Tuning the mean nearest-neighbour distance of Zn3SeS2 (P3m1) by biaxial strain in the (0001) plane

At which biaxial strain in the (0001) plane does Zn3SeS2 (P3m1) have a mean nearest-neighbour distance of 2.343 Å, within 0.002 Å? We answer this question with PET-MAD-S 1.6 calculations in UPET 0.3.1. For this question, the available settings are -4.5, -3, -1.5 and 0 %, and we cannot compute any values in between.

The first run, at 0 %, gives 2.352 Å. The current value is too high, and stretching a crystal usually moves its atoms apart. The next setting is therefore −1.5 %. It returns 2.342 Å.

This meets the target of 2.343 Å within the tolerance, and the search finishes after two runs. If we interpolate between the runs, we find that exactly 2.343 Å lies at about −1.35 %.